We want the pressure at which W4Te3S5 (Pm) has a lattice parameter b of 3.236 Å. A deviation of up to 0.002 Å is acceptable. The calculations use SevenNet-0+D3(BJ) in SevenNet. The calculations are limited to the settings 0, 1, 2, 3 and 4 GPa.

At 0 GPa, the calculation gives 3.270 Å. Physics helps here: pressure usually shortens the lattice parameters. The current value is too high. So we move to 2 GPa. Its result is 3.253 Å. A linear estimate from the last two runs gives about 4.0 GPa. The nearest setting we can use is 4 GPa. There the value is 3.237 Å. That is close enough to 3.236 Å. No further run is needed.

All runs from this exercise are collected in the following table. The order is the order of calculation.

| pressure (GPa) | b (Å) |
|---|---|
| 0 | 3.270 |
| 2 | 3.253 |
| 4 | 3.237 |